### Finding the shear strain between [100] and [001] that gives Al3Ga3AsP5 (P1) a chosen minimum direct gap

This section looks for the shear strain between [100] and [001] at which the minimum direct gap of Al3Ga3AsP5 (P1) comes to 1.538 eV (to within 0.020 eV). The calculations use PBE in VASP. Only the settings 0, +1.5, +3 and +4.5 % are available for calculation.

We begin at 0 %, which gives 1.633 eV. With the first setting already at the limit of the range and its result too high, every remaining candidate lies on one side. Next in line is +3 %, with a result of 1.425 eV. A straight line through the last two runs reaches the target at about +1.4 %. The nearest available setting is +1.5 %, which gives 1.544 eV. That is close enough to the target to count, and the search ends here.